## Finding the pressure that gives Sb2CO5 (Imm2) a chosen lattice parameter b

For Sb2CO5 (Imm2), we look for the pressure that gives a lattice parameter b of 4.4971 Å, accepting a deviation of 0.0030 Å. The runs are done with VASP 6.6.1 at the PBE+D3(BJ) level. The runs can only be carried out at the following settings: 0, 1.5, 3 and 4.5 GPa.

Run 1 is made at 0 GPa. Result: 4.5144 Å. Known from physics: pressure usually shortens the lattice parameters. With the current value too high, the search moves to 1.5 GPa and obtains 4.4954 Å. Since this value is within the tolerance, we stop here, after two runs. For reference, interpolation between the runs gives about 1.37 GPa for exactly 4.4971 Å.